Determination of the pressure at which W3MoO12 (I4mm) attains a specified volume per atom

A value of the pressure is sought for which W3MoO12 (I4mm) has a volume per atom of 13.31 Å³, within 0.04 Å³. The volume per atom is calculated with PBEsol using VASP 6.6.1. The available settings are restricted to 0, 3, 6, 9 and 12 GPa.

A first calculation is made at 12 GPa, with the result 13.14 Å³. The current value being too low, the next setting is taken on the side indicated by the fact that pressure lowers the volume per atom. At 6 GPa, 13.49 Å³ is found. On a straight line through the last two results the target lies near 9.1 GPa. This is approximated by 9 GPa, which gives 13.31 Å³. The result agrees with the target, 13.31 Å³, to within the tolerance. The search is therefore stopped.